Which of 9 crystals of space group P1 that contain nitrogen gives a static permittivity of 11.43? We accept results within 0.10. Calculations use PBE in the unnamed plane-wave code, one candidate at a time. For each candidate, the band gap is known from earlier calculations. The table lists these values.

| candidate | band gap (eV) |
|---|---|
| SiGe4SnN8 | 1.35 |
| Si9Ge3N16 | 3.73 |
| Zn4SiGe2SnN8 | 1.54 |
| Al3GaIn2N6 | 1.87 |
| Al3Ga2InN6 | 2.23 |
| Zn4Si3GeN8 | 2.59 |
| Zn4SiGe3N8 | 1.83 |
| Y2AlGa2InN6 | 2.11 |
| Y2Al2GaInN6 | 2.29 |

In earlier results for crystals of space group P1 that contain nitrogen, candidates whose band gap is larger mostly have a static permittivity that is lower. We rely on this when choosing.

Candidate 1 is Al3GaIn2N6. It gives 10.91. Too low. We move to a smaller band gap and try Zn4SiGe2SnN8 (1.54 eV). The result is 11.45. This crystal meets the target of 11.43 within the tolerance. We stop here, after two runs.